## Finding the biaxial strain in the (100) plane that gives CoNiRu (P2_1/m) the wanted maximum atomic spin moment

This memo tracks a search on CoNiRu (P2_1/m). The biaxial strain in the (100) plane is varied until the maximum atomic spin moment is 1.05 μB within 0.01 μB. All runs use PBEsol in VASP. Results can be obtained only for 0, +0.5, +1 and +1.5 %.

We begin at 0 % and get 1.02 μB. Run one was made at an extreme setting and came out too low. That leaves settings on one side only. +1 % is next, with a result of 1.09 μB. By a straight line through the last two results, the target lies at about +0.43 %. Closest setting: +0.5 %. It gives 1.05 μB. This is within the tolerance. The search ends after three runs.

Run log, in chronological order:

| strain (%) | max. spin moment of an atom (μB) |
|---|---|
| 0 | 1.02 |
| 1 | 1.09 |
| 0.5 | 1.05 |